The aim is to find, among 13 crystals of space group Pm-3m, one with a density of 2.71 g/cm³, to within 0.20 g/cm³. The density is calculated with PBEsol in the unnamed code, one candidate at a time.

The table gives the known mean atomic mass for every candidate.

```
candidate  mean atomic mass (u)
MgNi3C                     42.5
Cl                         35.5
Ag3SI                      96.5
Te                        127.6
Sr3BiN                     97.2
Na3TeH                     39.5
Ba3PtC                    123.8
Cd                        112.4
Br                         79.9
CaB6                       15.0
ZnCo3C                     50.8
Zn3SnO                     66.2
Mg3PbO                     59.2
```

Among crystals of space group Pm-3m, a higher mean atomic mass has mostly gone with a higher density in earlier results. The choice follows this. Candidate one is Mg3PbO: 5.83 g/cm³. That is too high. The next candidate has a lower mean atomic mass: CaB6 (15.0 u), which gives 2.48 g/cm³. The last result is too low, so a crystal with a higher mean atomic mass comes next: Cl, at 35.5 u. It gives 2.73 g/cm³. The result is close enough to the target, and the search among crystals stops here.